### Finding the share of Te replaced by S that gives BeTe (zinc blende) a chosen lattice parameter a

Using UPET with PET-OMAD-S, we search for the share of Te replaced by S giving BeTe (zinc blende) a lattice parameter a of 5.44 Å, within 0.04 Å. The available settings are 0, 25, 50, 75 and 100 %, and runs are limited to these.

The first run, at 75 %, gives 5.04 Å. Too low so far. To find the right direction, a second run at 100 % is made, giving 4.84 Å.

Drawing a straight line through the last two points puts the target near 25 %. We run the closest available setting, 25 %, and get 5.43 Å. That is close enough to the target of 5.44 Å, and the search stops here.